Finding a set volume per atom among crystals of space group R-3m

This entry searches 11 crystals of space group R-3m for one with a volume per atom of 13.508 Å³, within 0.700 Å³. Candidates are calculated one by one with rev-vdW-DF2 in VASP.

The mean atomic mass of each candidate is already known:

\begin{tabular}{lr}
\hline
candidate & mean atomic mass (u) \\
\hline
TiS2 & 37.3 \\
AsP3 & 42.0 \\
MnBr2 & 71.6 \\
Sn2TeSe & 111.0 \\
CdSnF4 & 51.2 \\
LaCl & 87.2 \\
PdCl2 & 59.1 \\
N2ClO & 19.9 \\
HfCdCl6 & 63.0 \\
MgAl2Se4 & 56.3 \\
Sb4Te5Se & 120.4 \\
\hline
\end{tabular}

Trend for crystals of space group R-3m: higher mean atomic mass, mostly larger volume per atom. Used to guide the search.

The search starts with Sb4Te5Se. The result is 31.729 Å³. Too high, so the search moves to a lower mean atomic mass. AsP3 has 42.0 u and gives 18.162 Å³. This is too high. The next candidate is N2ClO, whose mean atomic mass is lower, at 19.9 u. It gives 13.175 Å³. This crystal meets the target. Done.